Screening crystals of four elements by maximum zone-centre phonon frequency without LO shift

Of 13 crystals of four elements, I want the one whose maximum zone-centre phonon frequency without LO shift is 461 cm⁻¹, within 20 cm⁻¹. Calculations with PET-OMat-S in UPET are done for one candidate at a time.

Earlier calculations already give the volume per atom for every candidate. These values are collected in the following table.

\begin{tabular}{lrr}
\hline
candidate & structure & volume per atom (Å³) \\
\hline
Sc2Co3Ru3C2 & P-4m2 & 12.4 \\
Ge4SnTe3Se2 & I4mm & 27.5 \\
Na2PdGeO4 & P-3m1 & 14.5 \\
TaWMoC2 & R3m & 12.1 \\
TiTaCuRu & P4mm & 15.0 \\
Al2In3Bi2As3 & R3m & 31.0 \\
TaRuCN & P-6 & 11.3 \\
ZnBeCd2Se4 & Pmm2 & 24.8 \\
ZrTaV2Si8 & C222 & 14.3 \\
TaSb2PO10 & Amm2 & 15.1 \\
AlGa4P4N & R3m & 18.7 \\
YSc2InN4 & P2/m & 12.7 \\
CoW2Si3Ge3 & I4mm & 14.1 \\
\hline
\end{tabular}

For crystals of four elements, earlier results suggest that a larger volume per atom mostly goes with a lower maximum zone-centre phonon frequency without LO shift, and the choice of candidates follows this.

I start with TaSb2PO10, which gives 1002 cm⁻¹. Above target. The next choice is Al2In3Bi2As3, with a larger volume per atom of 31.0 Å³, giving 329 cm⁻¹. The last two results, on a straight line, call for a volume per atom near 27.9 Å³. Ge4SnTe3Se2 comes closest with 27.5 Å³ and gives 199 cm⁻¹. The result for Ge4SnTe3Se2 moved away from the target, against the rule of thumb, so volume per atom is not all that matters. The search continues. Since the value is too low, a smaller volume per atom is needed. AlGa4P4N has 18.7 Å³ and gives 563 cm⁻¹. Since the value is too high, a larger volume per atom is needed. ZnBeCd2Se4 has 24.8 Å³ and gives 446 cm⁻¹. So this is the crystal that fits the target of 461 cm⁻¹. The search ends after five runs.